My aim is a crystal among 10 crystals of space group P3m1 with a band gap of 1.4 eV, give or take 0.1 eV. I run MS2 calculations in GPAW for one candidate after another. The crystal structures used here had already been relaxed with PBEsol before I ran these calculations. For every candidate I already have the mean atomic mass, given in this table.

| candidate | mean atomic mass (u) |
|---|---|
| ScBiO3 | 60.39 |
| GaIn2Sb3 | 110.77 |
| GaAlAs2 | 61.64 |
| GaAlSb2 | 85.06 |
| GaAlP2 | 39.66 |
| In3SbP2 | 88.03 |
| GaAlN2 | 31.18 |
| MgZn5S6 | 45.30 |
| Cd4SeS3 | 78.10 |
| TaVWC3 | 75.29 |

To choose the next candidate, I relied on earlier results for crystals of space group P3m1: in these, a higher mean atomic mass mostly comes with a smaller band gap.

First I calculated GaAlSb2, and the band gap is 0.5 eV. Since the result is too low, I moved to GaAlAs2, whose mean atomic mass is lower at 61.64 u. The result is 1.2 eV. A straight line through the last two results puts the target at a mean atomic mass of about 54.95 u. Of the remaining candidates, ScBiO3 comes nearest (60.39 u), and it gives 1.4 eV. This crystal is the one that matches the target of 1.4 eV, so the search is complete.